**Finding the biaxial strain in the (0001) plane that gives CaV2As2 (P-3m1) a target density**

To find the biaxial strain in the (0001) plane at which CaV2As2 (P-3m1) has a density of 4.927 g/cm³ (within 0.008 g/cm³), I ran a series of PBE calculations in VASP 6.6.1. Please keep in mind that only -0.75, 0, +0.75 and +1.5 % can be computed. Intermediate settings are not accessible.

At -0.75 %, the calculation gives 4.973 g/cm³. At this point the result is too high. It is known that stretching a crystal usually lowers its density, so the search moves to +0.75 %. This gives 4.872 g/cm³. Drawing a straight line through the two most recent points puts the target near -0.07 %, so the next run is at 0 %, the closest setting available, and it yields 4.922 g/cm³. This agrees with 4.927 g/cm³ within the tolerance, so no further runs are needed.